We looked for a crystal among 10 films that contain silicon whose density of states at the Fermi level is 0.47 states/eV per atom, with a tolerance of 0.01 states/eV per atom. Each candidate was calculated in turn with r2SCAN in the unnamed plane-wave code. Here are the mean nearest-neighbour distances of all the candidates, as found in earlier calculations.

| candidate | crystal structure | film | mean nearest-neighbour distance (Å) |
|---|---|---|---|
| MoSi2(110) | I4/mmm | 6.8 Å | 2.5471 |
| TiTaSi2(010) | – | 10 Å, Ta at the surface | 2.4602 |
| Ti2Nb3Si5C10(11-20) | – | 8 Å, Ti at the surface | 1.8966 |
| NiPtSiGe(100) | Pmn2_1 | 10.7 Å | 2.3379 |
| W3Si3Ge2Sn(110) | – | 14 Å, Sn at the surface | 2.5869 |
| NbSiC2(11-20) | R3m | 9.6 Å | 1.9068 |
| NiPtSi2(010) | Pmn2_1 | 10.8 Å | 2.3267 |
| Co2NiSi6(100) | I4/mmm | 3.8 Å | 2.2701 |
| WSiGe(110) | – | 14 Å, Ge at the surface | 2.5615 |
| Ni2PtRuSi2Ge2(010) | – | 12 Å, Ru at the surface | 2.3317 |

Among films that contain silicon, earlier results show that a higher density of states at the Fermi level is mostly found where the mean nearest-neighbour distance is larger. This guided our choice. We started with TiTaSi2(010), which gives 0.41 states/eV per atom. This is lower than we want, so we went to W3Si3Ge2Sn(110), whose mean nearest-neighbour distance of 2.5869 Å is larger. We get 0.63 states/eV per atom. Drawing a straight line through the two latest results, we expect the target near a mean nearest-neighbour distance of 2.4948 Å. The closest remaining candidate is MoSi2(110) at 2.5471 Å, which gives 0.49 states/eV per atom. We made three runs in total and did not find the crystal we were after. From what we have seen so far, and following the rule that guided the search, its mean nearest-neighbour distance should be somewhere between 2.4602 Å and 2.5471 Å. Unfortunately, no candidate we have not tried yet lies between those two values. The best we managed was 0.49 states/eV per atom, for MoSi2(110).